The goal is a density of 7.11 g/cm³ for Co3RhSi4 (R3), within 0.01 g/cm³, by adjusting the biaxial strain in the (0001) plane. The runs below were done with MACE-MPA-0 in MACE 0.3.16. Only the following settings can be run: 0, +0.8, +1.6 and +2.4 %.

The first calculation is at +2.4 % and yields 6.89 g/cm³. The value so far is too low. Since stretching a crystal usually lowers its density, the next setting to try is +0.8 %, which gives 7.04 g/cm³. Drawing a straight line through the last two points puts the target near +0.05 %. I used 0 %, the closest available setting, and got 7.11 g/cm³. That is within tolerance of the target, so the search stops here.